**A target band gap on the k-point mesh among crystals of space group Cm**

Task: among 16 crystals of space group Cm, find one whose band gap on the k-point mesh is 1.3 eV, within 0.1 eV. The band gap on the k-point mesh comes from PBE+U calculations in VASP, done one at a time. A gap below 0.1 eV counts as zero.

Previous calculations provide the formation energy for all candidates:

| candidate | formation energy (eV/atom) |
|---|---|
| VTl3F7 | -2.56 |
| NaMnSn3O8 | -2.03 |
| MgCr3Fe2O8 | -2.27 |
| CsK2V8O17 | -2.45 |
| NaV6O15 | -2.33 |
| ZrMn9O15 | -2.04 |
| Rb2Co2O3F2 | -1.93 |
| V2CuAgO4 | -1.81 |
| ZnCo7O8 | -1.36 |
| Ba3Mn2RuO9 | -2.43 |
| Mn5Cr5Ni2O16 | -2.07 |
| K3Ti7FeO17 | -3.16 |
| Na3Ti7FeO17 | -3.13 |
| Rb2VW3O12 | -2.34 |
| Ba5CoPb3O12 | -2.21 |
| CsTiCoO4 | -2.43 |

The search relies on a trend seen in earlier results for crystals of space group Cm. Those with a higher formation energy mostly have a smaller band gap on the k-point mesh.

V2CuAgO4 is calculated first. The result is 1.0 eV. That is too low, so the next candidate has a lower formation energy: Rb2Co2O3F2, with -1.93 eV/atom. It gives 1.3 eV. This is the crystal the search was aiming for.